### Tuning the density of ZrTiPb2O6 (Fm-3m) by pressure

Using r2SCAN in VASP, I searched for the pressure at which ZrTiPb2O6 (Fm-3m) has a density of 8.177 g/cm³, within 0.020 g/cm³. Only the settings 0, 2.5, 5 and 7.5 GPa are open to calculation here.

A first calculation at 0 GPa gives 8.138 g/cm³.
So far the value is too low. Since pressure raises the density, I moved to 5 GPa, which gives 8.353 g/cm³.
With the target between the values at 0 GPa and 5 GPa, I chose 2.5 GPa for the next run. It gives 8.248 g/cm³.
No available setting meets the target. The results for the neighbouring settings 0 GPa and 2.5 GPa enclose 8.177 g/cm³, yet both fall outside the tolerance. I list 0 GPa as the closest, with 8.138 g/cm³, and linear interpolation between the two gives about 0.9 GPa.